Question: at which strain along [100] under uniaxial stress does the uniaxial stress of Sc2AlIn3N6 (Pm) reach −6.4 GPa, within 0.6 GPa? Calculations with r2SCAN in VASP answer it. Runs are possible only at -2, -1, +1 and +2 %.

Starting at +1 % gives 2.9 GPa. The current result is too high. This points to −1 %, because more stretching needs more tensile stress, and the run at −1 % gives −3.2 GPa.

A straight line through the last two runs reaches the target at about −2.0 %. The nearest available setting, −2 %, gives −6.6 GPa. That is close enough to the target of −6.4 GPa, and the search stops after three runs.